# Finding the pressure that gives AlIr (CsCl type) the wanted Fermi velocity

So here's the problem: for AlIr (CsCl type), what pressure gives a Fermi velocity of 4.229 ×10⁵ m/s, to within 0.009 ×10⁵ m/s? We'll work it out with r2SCAN calculations in GPAW. The set of possible runs is limited to 0, 2, 4 and 8 GPa.

So first we try 2 GPa. That gives 4.280 ×10⁵ m/s.

We're above the target, and from one run we can't see which way to go. The next run, at 8 GPa, gives 4.409 ×10⁵ m/s.

If we draw a straight line through the last two runs, it reaches the target at about −0.4 GPa. The nearest setting we can use is 0 GPa, and that gives 4.234 ×10⁵ m/s.

This is close enough to the target of 4.229 ×10⁵ m/s, and we can stop.

The runs from the steps above are collected in the table below, in order.

```
pressure (GPa)  mean Fermi velocity (×10⁵ m/s)
2                                        4.280
8                                        4.409
0                                        4.234
```